The hunt through films that contain magnesium for a given ionisation energy

One by one, 11 films that contain magnesium can be calculated with PBE0@PBE in GPAW 26.7.0. The question is which of them has an ionisation energy of 6.850 eV, within 0.060 eV. The atomic positions and cell shapes were taken from PBE relaxations done beforehand. Earlier calculations give the band gap of each candidate, as listed below.

```
candidate,crystal structure,film,band gap (eV)
Mg2ZnO3(010),Immm,4.3 Å,4.659
MgBe3O4(010),Cm,4.3 Å,5.994
MgSiO3(10-11),R-3,8.0 Å,5.581
BaMg2P2(11-20),P-3m1,13.2 Å,2.773
CsMgICl2(11-20),–,"7 Å, I at the surface",5.150
Mg3Zn2O5(001),Immm,22.7 Å,3.639
MgCdTe2(11-20),R3m,13.9 Å,3.030
MgO(110),rock salt,6.0 Å,4.278
Mg2SO(110),P4/mmm,19.4 Å,5.100
MgSiN2(11-20),P3m1,9.3 Å,3.727
Mg2PBr(11-20),R3m,12.7 Å,2.394
```

Earlier results for films that contain magnesium show that those with a larger band gap mostly have a higher ionisation energy. This guides the choice of the next candidate.

1. The first candidate is Mg2PBr(11-20), with an ionisation energy of 5.965 eV.
2. The value is below the target, so the next choice is MgSiN2(11-20), with a larger band gap of 3.727 eV, and it gives 6.030 eV.
3. The result lies below the target. We move to a crystal with a larger band gap, Mg2SO(110) (5.100 eV), and get 6.975 eV.
4. The result lies above the target. We move to a crystal with a smaller band gap, Mg2ZnO3(010) (4.659 eV), and get 6.846 eV.

The value lies within the tolerance, which makes this crystal the answer to the search.